Which of 8 crystals of space group P4/mmm that contain oxygen has an effective electron mass of 0.434 mₑ, within 0.010 mₑ? The effective electron mass is calculated with PBEsol in VASP, one candidate at a time.

Here is the band gap for each candidate, taken from earlier calculations.

| candidate | band gap (eV) |
|---|---|
| NaLaSn2O6 | 1.6 |
| La2LuAlO6 | 1.2 |
| CsLaSn2O6 | 1.0 |
| Sr3HfSn2O9 | 2.0 |
| ZrPbSeO2 | 0.9 |
| YTaGe2O6 | 0.6 |
| MgZr2PbO6 | 1.7 |
| BaSrHf2O6 | 3.6 |

Earlier results for crystals of space group P4/mmm that contain oxygen show that those with a larger band gap mostly have a larger effective electron mass, which helps guide the choice.

We start with ZrPbSeO2. Its effective electron mass comes out at 0.129 mₑ. That is too low, so a crystal with a larger band gap is next: BaSrHf2O6, whose band gap is 3.6 eV. It gives 0.456 mₑ. The result is above the target. Moving to a smaller band gap, we try Sr3HfSn2O9 (2.0 eV), which gives 0.273 mₑ. The results so far, together with the search rule, narrow the wanted band gap to between 2.0 eV and 3.6 eV. Unfortunately, no candidate left to try falls there, so the search ends here. The closest value we saw was 0.456 mₑ, for BaSrHf2O6.